# The maximum zone-centre phonon frequency without LO shift of crystals that contain oxygen: a screening study

This search looks among 10 crystals that contain oxygen for a maximum zone-centre phonon frequency without LO shift of 927.8 cm⁻¹ within 20.0 cm⁻¹. Candidates are taken one by one, and each is calculated with PBEsol in the unnamed plane-wave code. Earlier calculations provide the mean nearest-neighbour distance of all candidates, listed here.

```
candidate	structure	mean nearest-neighbour distance (Å)
Mg3Zn2O5	C2/m	2.11
BaZr2SnO6	Pmm2	2.15
LuYGa2O6	Imm2	2.01
SnCO4	P2	1.53
SiO2	rutile	1.77
LiScO2	P6_3/mmc	1.85
KTaO2	P6_3/mmc	2.26
BaScBO3F2	P-62c	1.80
SiCO4	P2	1.44
ZrTi3O8	P2/m	1.97
```

Among crystals that contain oxygen, a larger mean nearest-neighbour distance has mostly gone with a lower maximum zone-centre phonon frequency without LO shift in earlier results. This guides which candidate to try next. We start with BaScBO3F2, which gives 1244.8 cm⁻¹. The result lies above the target, so we pick Mg3Zn2O5, whose mean nearest-neighbour distance of 2.11 Å is larger. Its result is 556.6 cm⁻¹. We next take ZrTi3O8, whose mean nearest-neighbour distance of 1.97 Å is closest to the linear estimate of 1.94 Å from the last two results. It gives 790.5 cm⁻¹. A linear estimate from the last two results places the target near a mean nearest-neighbour distance of 1.89 Å. The nearest remaining candidate is LiScO2 (1.85 Å), which yields 915.4 cm⁻¹. With this result inside the tolerance, the search stops here, after four runs.